Here we search for the pressure that gives IrMoO6 (P4/mmm) a volume per atom of 13.5 Å³, within 0.1 Å³, using PBE in VASP. Keep in mind that runs can be done at 0, 5, 10 and 20 GPa and nowhere in between.

We start at 0 GPa and get 13.7 Å³.

So far the result is too high. We know that pressure lowers the volume per atom, so we move to 5 GPa and get 13.4 Å³.

This is within the tolerance, so the search stops here.

Between the runs, exactly 13.5 Å³ would lie at about 3.33 GPa, by interpolation.